For Ga4Tl4Se7S (Pm), which biaxial strain in the (001) plane brings the mean nearest-neighbour distance to 2.523 Å, within 0.001 Å? We calculate it with r2SCAN+rVV10, using VASP. The settings we can actually compute are 0, +1, +2 and +3 %, and no others.

At 0 % the result is 2.508 Å.

The current value is too low, and stretching a crystal usually moves its atoms apart. So the next run uses +2 %. The result is 2.523 Å.

+2 % gives 2.523 Å, which is within range of 2.523 Å. We are done after two runs.